Biaxial strain in the (0001) plane and the band gap of HfS2 (CdI2 type)

For HfS2 (CdI2 type), the question was at which biaxial strain in the (0001) plane its band gap would equal 1.685 eV, within 0.010 eV. It was answered with HSE06 calculations run in PySCF 2.15.1. The crystal structures had been relaxed with PBE+D3(BJ) before these calculations. The calculations could be set up only at the following settings: -1.5, 0, +1.5 and +3 %.

The search began at 0 %, which gave 1.783 eV. The result lay above the target, and a second point was needed to find the direction. At +1.5 % the value was 1.839 eV. A linear estimate from the last two runs put the target at about -2.6 %, so the next run was at -1.5 %, the closest setting available. It gave 1.687 eV. The result matched the target of 1.685 eV within the tolerance, and no further runs were made.